### Search among crystals of space group P6_3/mmc for a given elastic constant C11

We search 14 crystals of space group P6_3/mmc for an elastic constant C11 of 120 GPa, within 10 GPa. One candidate is calculated at a time, with MACE-MPA-0 in MACE 0.3.16.

The following table gives the known volume per atom of the candidates. All values are from earlier calculations.

```
candidate,volume per atom (Å³)
Ti2InGe,19.184
Li2AgP,15.827
ThPt3,19.192
GdScIn,26.457
LuTaN2,11.491
LiYO2,15.549
InSiPb,25.461
TaC,13.124
V4ZnC3,10.528
V3AlC2,10.937
MgWN2,10.035
LaZnPd2,20.870
V2InN,12.903
HfTi2C2,13.614
```

For crystals of space group P6_3/mmc, earlier results link the two properties. Those with a larger volume per atom mostly have a lower elastic constant C11. The next candidate is chosen on this basis.

First candidate: V2InN. Result: 180 GPa.

This is too high. So a crystal with a larger volume per atom is next: LiYO2, with 15.549 Å³. It gives 168 GPa.

The last two results give a linear estimate: a volume per atom of about 26.133 Å³. Of the candidates left, GdScIn is closest, at 26.457 Å³. It gives 85 GPa.

Linear estimate: a volume per atom of about 21.857 Å³. Nearest remaining candidate: LaZnPd2 (20.870 Å³). Result: 124 GPa.

LaZnPd2 meets the target of 120 GPa, with 124 GPa. The search took four runs.